**Finding the biaxial strain in the (0001) plane that gives GaBSbAs (R3m) its target minimum direct gap**

We want the biaxial strain in the (0001) plane at which the minimum direct gap of GaBSbAs (R3m) comes to 0.850 eV, give or take 0.010 eV. Calculations with PBEsol in GPAW 26.7.0 should tell us. The crystal structures had been relaxed beforehand with r2SCAN. Keep in mind that the calculations can only be done at 0, +0.8, +1.6 and +2.4 %.

The first run, at +2.4 %, gives 0.569 eV. The starting run used an end-of-range setting, and the result undershot. Only one side is left to try, so +0.8 % comes next, with a result of 0.762 eV. The straight line through the two most recent runs hits the target around +0.07 %. At 0 %, the nearest available setting, we get 0.856 eV. Close enough to the target of 0.850 eV, so we are done after three runs.

The table below lists every run from this memo in the order it was carried out.

| strain (%) | minimum direct gap (eV) |
|---|---|
| 2.4 | 0.569 |
| 0.8 | 0.762 |
| 0 | 0.856 |